At which thickness of a film with (110) faces does the minimum direct gap of HgTe (zinc blende) reach 0.651 eV, within 0.040 eV? You answer this with PBEsol calculations in GPAW. Only the settings 4.6, 6.9, 9.2 and 11.5 Å are available for runs.

The first run, at 4.6 Å, gives 1.324 eV.
The first value is too high, and the setting behind it already lies at the edge of the range. The remaining candidates all lie on one side, and 9.2 Å comes next. It yields 0.650 eV.
That meets the target within the tolerance. The search ends here, after two runs.